Which of 11 crystals of space group P-3m1 has a minimum direct gap of 1.18 eV, within 0.05 eV? The minimum direct gap is calculated with rev-vdW-DF2 in CP2K 2026.2, one candidate at a time. The table below gives the known mean atomic mass of every candidate.

| candidate | mean atomic mass (u) |
|---|---|
| HfSn3S8 | 65.92 |
| HfSnSe4 | 102.18 |
| PbBi4Te7 | 161.36 |
| Rb2PtF6 | 53.33 |
| CaZn2P2 | 46.56 |
| Pb2Bi2Se5 | 136.36 |
| PtSn2Se2S4 | 79.85 |
| CdPb2SeS2 | 111.65 |
| CaMg2Sb2 | 66.44 |
| GeSiC2 | 31.18 |
| ZrSeS | 67.42 |

Earlier results for crystals of space group P-3m1 show that those with a higher mean atomic mass mostly have a smaller minimum direct gap, and this guides the choice among the candidates.

The search starts with PbBi4Te7, which gives 0.22 eV.

Too low, then. Moving to a lower mean atomic mass leads to HfSnSe4 (102.18 u), for which the calculation returns 0.95 eV.

The target should lie near a mean atomic mass of 83.53 u, by a straight line through the last two results. PtSn2Se2S4 has 79.85 u, the nearest value left. The calculation gives 1.07 eV.

Linear estimation gives a mean atomic mass of about 59.38 u for the target. Among the candidates left, Rb2PtF6 lies nearest at 53.33 u, and its result is 2.56 eV.

A linear estimate from the last two results gives a mean atomic mass of about 77.89 u. ZrSeS is nearest among those left. Its mean atomic mass is 67.42 u, and it gives 1.17 eV.

The result identifies this crystal as the one sought, which concludes the search.